We want the share of Ti replaced by Hf at which TiN (rock salt) has a transverse speed of sound of 3.417 km/s. A deviation of up to 0.080 km/s is acceptable. The calculations use PET-OMAD-S in UPET. Runs are available only at 0, 25, 50, 75 and 100 %.

The search starts at 50 %, which gives 3.962 km/s. Too high so far. We cannot yet tell which way to move. The second run, at 0 %, yields 5.481 km/s. The last two runs define a straight line. That line hits the target at roughly 68 %. The run at 75 %, the nearest setting, gives 3.577 km/s. We moved in the right direction, but too little. The next setting, 100 %, goes further. The result is 3.369 km/s. The result is close enough to 3.417 km/s. The search is complete after four runs.